We search among 11 crystals that contain aluminium for a crystal with a formation energy of -3.2054 eV/atom, within 0.1000 eV/atom. We calculate the formation energy for one candidate at a time with PBEsol in the unnamed plane-wave code. We list the volume per atom of all candidates, taken from earlier calculations, in the table below.

```
candidate   structure  volume per atom (Å³)
RbKAlAgF6       F-43m                 14.94
TiAl2Pt        Pmc2_1                 15.08
ScAlO3             Cm                 10.67
AlGa3As2N2       Cmm2                 16.19
AlAgTe2            Pm                 26.93
TiAlRu2        P4/mmm                 13.67
Al9In3S14          Pm                 19.28
ScAlO3           R-3c                  9.40
Ta2Al5Ag       P4/mmm                 16.13
AlInSn4N2       P-6m2                 19.33
Al3InSb3As        R3m                 28.72
```

The choice follows a trend from earlier results: among crystals that contain aluminium, a larger volume per atom mostly comes with a higher formation energy.

1. The first candidate is AlAgTe2, whose formation energy comes out at 0.0067 eV/atom.
2. The result lies above the target, which points to TiAlRu2 with its smaller volume per atom of 13.67 Å³. It yields -0.7348 eV/atom.
3. The value exceeds the target. We therefore choose ScAlO3 (R-3c), whose volume per atom is smaller at 9.40 Å³, and obtain -3.2672 eV/atom.

ScAlO3 (R-3c) meets the target with -3.2672 eV/atom, after three runs.